Calculations with PET-MAD-S 1.6 in UPET are used to identify which of 12 crystals of space group P3m1 that contain boron reaches a maximum zone-centre phonon frequency without LO shift of 596 cm⁻¹, within 20 cm⁻¹. The candidates are treated one at a time. The table below lists the candidates together with their bulk modulus, as obtained in earlier calculations.

```
candidate     bulk modulus (GPa)
AlBSbP                        86
GaBSbP                        89
AlIn2B5N8                    240
Ga2BSb2As                     66
Y3ScIn4B4N12                  88
TiNbB                        142
AlGaBAs3                      81
B4PN3                        280
InBSbP                        77
B2PN                         225
GaB2P3                       126
NbVBC                        255
```

In crystals of space group P3m1 that contain boron, as earlier calculations show, a higher bulk modulus mostly coincides with a higher maximum zone-centre phonon frequency without LO shift. The search takes this tendency as its guide.

The first candidate is GaB2P3, whose maximum zone-centre phonon frequency without LO shift comes out as 758 cm⁻¹. With the value above the target, Ga2BSb2As is chosen for its lower bulk modulus of 66 GPa. Its result is 592 cm⁻¹. With this value close to 596 cm⁻¹, the search has found its crystal after two runs.